Finding the number of layers at which WMoSe4 (Pmmn) reaches a given minimum direct gap

We wish to determine the number of layers for which WMoSe4 (Pmmn) has a minimum direct gap of 1.512 eV, allowing a tolerance of 0.020 eV. Each trial is a calculation with rev-vdW-DF2, carried out in VASP. All structures entered the calculations in the form obtained from an earlier relaxation with PBE+D3(BJ). Runs may be carried out at 1, 2, 3 and 5 layers, and at no other settings.

A first calculation at 2 layers gives a value of 1.311 eV. This is too low. With a single run the direction is not yet known, so a second run is made at 3 layers. It gives 1.213 eV.

The value has moved the wrong way, so the next setting, 1 layer, lies on the other side. It gives 1.525 eV. This lies within the tolerance of the target, and the search ends here after three runs.